Among 9 single layers, we seek a crystal whose electron affinity equals 5.2 eV to within 0.1 eV. Candidates are calculated one after the other with optB88-vdW, using CP2K. All calculations use structures relaxed beforehand with PBE+D3(BJ).

The following table lists the candidates together with their band gap, taken from earlier calculations.

| candidate | band gap (eV) |
|---|---|
| W2MoS6 | 1.86 |
| ZrHfS4 | 1.16 |
| PtSn2Se2S4 | 1.49 |
| Re3Se4Cl | 1.21 |
| ZrHf3Se8 | 0.53 |
| MoTeSe | 1.34 |
| CdMoTeO6 | 3.28 |
| WMoSe4 | 1.52 |
| PtS2 | 1.82 |

Within single layers, those with a larger band gap have in earlier results mostly shown a smaller electron affinity. The next candidate is chosen with this in mind.

1. MoTeSe is calculated first and gives 3.8 eV.
2. The result falls short of the target. The next candidate is therefore ZrHf3Se8, whose band gap is smaller at 0.53 eV. Its result is 5.2 eV.

The crystal thus meets the target of 5.2 eV, and no further candidate is examined.